The question is which strain along the line at right angles to a shortest lattice vector under uniaxial stress brings the minimum direct gap of Bi4Te5Se (single layer) to 1.151 eV within 0.010 eV. I calculate this with PBE in CP2K. The geometries used here had been relaxed with PBEsol in advance. My calculations cover 0, +1.2, +2.4 and +3.6 % and nothing else.

At +1.2 %, the first result is 1.221 eV. Too high so far. Since a single run does not fix the direction, I run at +2.4 % as well and get 1.149 eV. It meets the target of 1.151 eV within the tolerance, so I made no further runs.